**Screening silver-doped crystals for a target change in volume per atom**

Which of 9 silver-doped crystals has a change in volume per atom of 0.4 %, within 0.1 %? To find out, we calculate the change in volume per atom of one candidate after another with r2SCAN in the unnamed plane-wave code.

The table below gives the distance to the site's neighbours of the candidates, as obtained in earlier calculations.

| candidate | crystal structure | defect | mean distance to neighbours (Å) |
|---|---|---|---|
| MgMoO4 | C2/m | Ag-doped, cell of 24 atoms | 2.2351 |
| GaAs | wurtzite | Ag-doped, cell of 36 atoms | 2.5246 |
| AlCuPt2 | P4/mmm | Ag-doped, cell of 32 atoms | 2.7584 |
| Al4CuIr | R-3m | Ag-doped, cell of 24 atoms | 2.6444 |
| Mg2Zn5O7 | R3m | Ag-doped, cell of 42 atoms | 2.2143 |
| Au2PdSn3 | R-3c | Ag-doped, cell of 24 atoms | 2.8776 |
| SiGeO4 | Cmmm | Ag-doped, −1.5% biaxial strain in the (001) plane, cell of 48 atoms | 1.9878 |
| Sr2InPd2 | C2/c | Ag-doped, cell of 30 atoms | 2.8302 |
| LaCuO3 | R-3c | Ag-doped, cell of 40 atoms | 2.0720 |

For silver-doped crystals, previous results indicate that the change in volume per atom is mostly smaller where the distance to the site's neighbours is larger. This trend is used to choose candidates.

We start with Ag-doped SiGeO4, which gives 1.9 %. The result lies above the target. We therefore move to a larger distance to the site's neighbours and calculate Ag-doped GaAs (2.5246 Å), which yields 0.5 %. This crystal therefore meets the requirement, which completes the search.